SiO2 (Cc): vary pressure until the volume per atom is 12.426 Å³ (tolerance 0.200 Å³). Calculated with r2SCAN using GPAW. Runs are available only at 0, 3, 6 and 9 GPa.

Initial setting 0 GPa, result 14.937 Å³. Value so far is too high. Since pressure lowers the volume per atom, the next setting is 6 GPa, which gives 12.529 Å³. The result is close enough to 12.426 Å³. Search ends.